**Search over pressure for a specified lattice parameter c of Pt4SiGe (C2/m)**

Using PET-OMat-S in UPET, runs on Pt4SiGe (C2/m) are made at several values of pressure until the lattice parameter c comes to 7.269 Å, within 0.005 Å. The accessible settings are limited to 0, 1.5, 3 and 6 GPa, and the answer is therefore confined to these values.

Starting at 0 GPa, the calculation yielded 7.367 Å. Given that pressure usually shortens the lattice parameters, a value that is too high indicates on which side the next setting should lie. Accordingly, 1.5 GPa was chosen and gave 7.342 Å. A straight line through the last two runs reaches the target at about 5.9 GPa. The nearest available setting, 6 GPa, gave 7.272 Å. The target is thus met within the tolerance, and the search concludes.